Setting the mean nearest-neighbour distance of LaAlO3 (cubic perovskite) by adjustment of biaxial strain in the (110) plane

This memo describes a search for the biaxial strain in the (110) plane at which LaAlO3 (cubic perovskite) has a mean nearest-neighbour distance of 2.051 Å, with a tolerance of 0.002 Å. The calculations use PBEsol in GPAW 26.7.0. Only the following settings can be evaluated: -3, -1.5, 0, +1.5 and +3 %.

A first calculation at −1.5 % yields 2.025 Å. With the result too low, the next setting is chosen on the side indicated by physics: stretching a crystal usually moves its atoms apart. The run at +1.5 % returns 2.052 Å. This satisfies the tolerance, and the search is concluded. By interpolation between the runs, a value of exactly 2.051 Å corresponds to about +1.39 %.